The minimum direct gap of SrCaTi2O6 (P4/mmm) was to be brought to 2.605 eV, within 0.004 eV, by choice of the pressure. The runs used r2SCAN in VASP 6.6.1. Only the settings 0, 1.5, 3 and 6 GPa were available for the runs.

A first run at 0 GPa gave 2.559 eV. With the first run already at the end of the available settings and its result too low, only one side was left to search. The run at 1.5 GPa followed and gave 2.581 eV. A straight line through the last two runs reached the target at about 3.1 GPa. The nearest setting available, 3 GPa, gave 2.602 eV. This was within the tolerance, and the search ended after three runs.